Our goal is a crystal with an ionisation energy of 4.95 eV, within 0.09 eV, among 12 films with (11-20) faces. With HSE06@PBE in GPAW 26.7.0, we calculate one candidate at a time until we find one. The crystal structures used here had been relaxed beforehand with LDA.

The following table shows the band gap for each candidate, as obtained in earlier calculations.

```
candidate             crystal structure                   film  band gap (eV)
Y3C2Br(11-20)                     P-3m1                  7.2 Å            1.1
Al2CO(11-20)                      P-6m2                  5.1 Å            2.7
Pb2SeS(11-20)                       R3m                  8.4 Å            1.7
ZnTe(11-20)                    wurtzite                  4.2 Å            3.5
Zn4SeS3(11-20)                     P3m1                  9.5 Å            3.6
Li3Sb(11-20)                   P6_3/mmc                  9.1 Å            1.2
Zn2TeSe(11-20)                     P3m1                  4.1 Å            3.7
MgHgS2(11-20)                       R3m                  6.1 Å            2.8
Al2Ga2In2As5P(11-20)                  –  8 Å, P at the surface            1.7
MgCdTe2(11-20)                     P3m1                  4.5 Å            3.4
SnPbTe2(11-20)                     R-3m                  8.9 Å            0.9
LiZnSb(11-20)                    P6_3mc                  4.3 Å            1.4
```

We can guide the search with a trend seen in earlier results for films with (11-20) faces: where the band gap is larger, the ionisation energy is mostly higher as well.

Our first choice is MgHgS2(11-20). Its ionisation energy is 6.47 eV. Since we are above the target, the next candidate should have a smaller band gap. We choose LiZnSb(11-20), whose band gap is 1.4 eV, and get 4.50 eV. Too low. A crystal with a larger band gap should bring us closer, so we try Pb2SeS(11-20) with 1.7 eV, which gives 4.94 eV. That makes this crystal the one sought, and no further candidates need to be checked.